## A hunt through crystals of space group I-42m for a given formation energy

We have 9 crystals of space group I-42m and want one with a formation energy of -0.96 eV/atom, give or take 0.10 eV/atom. Each candidate gets its own r2SCAN calculation in VASP. The following table collects the mean nearest-neighbour distance of each candidate, as known from earlier calculations.

| candidate | mean nearest-neighbour distance (Å) |
|---|---|
| ZnCu2GeTe4 | 2.5796 |
| RbV2BiO6 | 2.0703 |
| Be3CoO4 | 1.6961 |
| NaLaTi2O6 | 2.0631 |
| Al4SeCN2 | 1.9958 |
| Ti2InAgO6 | 2.0373 |
| KLaNb2O6 | 2.1540 |
| In4GeP2Te | 2.6266 |
| CdCu2SnS4 | 2.3567 |

The search draws on a trend in earlier results for crystals of space group I-42m. Those with a larger mean nearest-neighbour distance mostly show a higher formation energy.

The search starts with In4GeP2Te. Its formation energy is -0.28 eV/atom.

To bring the value down, we try CdCu2SnS4, with a mean nearest-neighbour distance of 2.3567 Å, which is smaller. It returns -0.53 eV/atom.

A linear estimate places the target at a mean nearest-neighbour distance of about 1.8925 Å. The candidate nearest to that is Al4SeCN2, at 1.9958 Å, and it gives -0.92 eV/atom.

That matches the target of -0.96 eV/atom, and the search ends after three runs.